At which pressure does the change in volume per atom of TaNbAl4Ni2 (Cm) come to −3.6 %, within 0.3 %? We answer this with PBEsol runs in VASP. We can run the calculations only at 2.5, 5, 7.5 and 10 GPa.

The run at 10 GPa gives −5.7 %. The first run sits at an end of the available settings and comes out too low. That leaves settings on one side only. Next is 7.5 GPa, which gives −4.4 %. Drawing a straight line through the last two points puts the target near 6.0 GPa. At 5 GPa, the nearest option, we obtain −3.0 %. The available settings offer no match. 5 GPa and 7.5 GPa are neighbours whose results enclose −3.6 %, and both miss it by more than the tolerance. The nearest is 5 GPa, which gives −3.0 %, and a straight line between the results crosses the target near 6.1 GPa.